Calculations with PBEsol, run in the unnamed code, are used here to find the share of Al replaced by Ga that brings the lattice parameter a of BaAl2O4 (P6_322) to 5.2891 Å within 0.0050 Å. Here the choice is restricted: a run can be set up at 0, 25, 50, 75 and 100 %, but nowhere else.

A first calculation is made at 75 %. It returns 5.2626 Å. That is too low, and one run does not show which way to go, so a second run is made at 25 %. It gives 5.2099 Å. Wrong direction, then. Trying 100 %, on the other side, gives 5.2895 Å. That is within the tolerance, so the search ends after three runs. For exactly 5.2891 Å, interpolation between the runs gives a setting of about 99.6 %.